## Films that contain arsenic: selection by density of states near the Fermi level

Task: find which of 10 films that contain arsenic has a density of states near the Fermi level of 0.627 states/eV per atom, within 0.020 states/eV per atom. Density of states near the Fermi level calculated one candidate at a time with PBEsol in GPAW.

Candidates with their mean nearest-neighbour distance, as calculated before:

| candidate | crystal structure | film | mean nearest-neighbour distance (Å) |
|---|---|---|---|
| CdSnAs2(11-20) | R-3m | 8.0 Å | 2.71 |
| CsFe2As2(101) | I4/mmm | 7.2 Å | 2.55 |
| Mn2As(100) | P4/nmm | 5.3 Å | 2.41 |
| TaNb3AsP3(010) | Cm | 5.0 Å | 2.44 |
| Mn2AsP(010) | Pmc2_1 | 11.8 Å | 2.27 |
| MnAs(001) | Pnma | 6.0 Å | 2.38 |
| MgCuAs(001) | P4/nmm | 12.5 Å | 2.60 |
| WAs2(100) | C2/m | 11.9 Å | 2.55 |
| GaMoAs(100) | I4mm | 8.2 Å | 2.61 |
| Co2AsI(11-20) | P-6m2 | 7.2 Å | 2.37 |

Previous results for films that contain arsenic: larger mean nearest-neighbour distance, mostly lower density of states near the Fermi level. Used to order the candidates.

CsFe2As2(101) first. Result 0.810 states/eV per atom. Above target, so larger mean nearest-neighbour distance next: GaMoAs(100), mean nearest-neighbour distance 2.61 Å, gives 0.628 states/eV per atom. That meets the target of 0.627 states/eV per atom, so this crystal is the one looked for. Stopped after two runs.